**Finding the biaxial strain in the (010) plane for a set density in Al2In2Bi3P (Pmm2)**

This entry finds the biaxial strain in the (010) plane at which the density of Al2In2Bi3P (Pmm2) reaches 6.17 g/cm³, within 0.01 g/cm³. Calculations with MACE-MPA-0 in MACE supply each value. Runs are possible at -2.4, -1.2, 0, +1.2 and +2.4 % only.

Starting at 0 %, the calculation gives 6.04 g/cm³. The current value is too low. It is known that stretching a crystal usually lowers its density. This points the search to -2.4 %, and the run there gives 6.17 g/cm³. The run at -2.4 % meets the target of 6.17 g/cm³ with 6.17 g/cm³, after two runs in all.